## La3NbO7 (Cmcm): finding the share of La replaced by Y that gives a chosen density

For La3NbO7 (Cmcm), the aim is a density of 6.03 g/cm³ within 0.04 g/cm³. The share of La replaced by Y is varied, and each setting is calculated with r2SCAN in VASP. The available settings for this search are 0, 33.3, 50, 83.3 and 100 %, so the answer has to be taken from these alone.

At 0 %, the starting point, the result is 6.28 g/cm³. Since the value from the first run is too high and that run already used the end of the range, every remaining candidate lies on one side. The next candidate, 50 %, gives 5.91 g/cm³. Drawing a straight line through the two most recent points gives roughly 34 % for the target. The closest setting we can use is 33.3 %, and it yields 6.05 g/cm³. The search is therefore complete after three runs.